### Searching crystals of space group P-3m1 for a chosen maximum zone-centre phonon frequency without LO shift

The task: find, among 10 crystals of space group P-3m1, a crystal whose maximum zone-centre phonon frequency without LO shift is 397.05 cm⁻¹, within 20.00 cm⁻¹. Each candidate gets its own PET-MAD-S 1.6 calculation in UPET 0.3.1.

Earlier calculations give the bulk modulus of each candidate:

| candidate | bulk modulus (GPa) |
|---|---|
| Ba3TiSn2O9 | 160 |
| Ta5MoC6 | 263 |
| AlGaAg2O4 | 156 |
| Lu2ScAl9 | 76 |
| Sc2InN3 | 194 |
| Ca2NF | 72 |
| Lu2ScTl9 | 51 |
| InAuPd2Sn2 | 80 |
| InAuSn2 | 45 |
| Ti3Ta3Al2C4 | 160 |

Earlier results for crystals of space group P-3m1 show that those with a higher bulk modulus mostly have a higher maximum zone-centre phonon frequency without LO shift. We use this to guide the choice.

1. Our first choice, AlGaAg2O4, yields 741.39 cm⁻¹.
2. Too high. A lower bulk modulus should help, so we try Lu2ScTl9 (51 GPa) and get 132.10 cm⁻¹.
3. We fit a straight line to the last two results and read off a bulk modulus of about 97 GPa. Next is InAuPd2Sn2, whose bulk modulus of 80 GPa is closest. It gives 174.96 cm⁻¹.

After three runs, we stop the search. The rule and the results point to a bulk modulus between 80 GPa and 156 GPa, and no candidate we have not yet tried lies in that window. InAuPd2Sn2 comes closest, with 174.96 cm⁻¹.